### How the biaxial strain in the (001) plane sets the density of Cr3GaN (Pm-3m)

This section asks which biaxial strain in the (001) plane gives Cr3GaN (Pm-3m) a density of 7.37 g/cm³, within 0.02 g/cm³. Each run is an r2SCAN calculation in VASP 6.6.1. The choice is restricted to the settings -3.6, -2.4, -1.2 and 0 %, since runs are possible at these values only.

At 0 %, the starting point, the result is 7.24 g/cm³. It is well established that stretching a crystal usually lowers its density. With the current value too low, the sensible next choice is −1.2 %, and it yields 7.37 g/cm³. With the result inside the tolerance around the target of 7.37 g/cm³, the search is complete.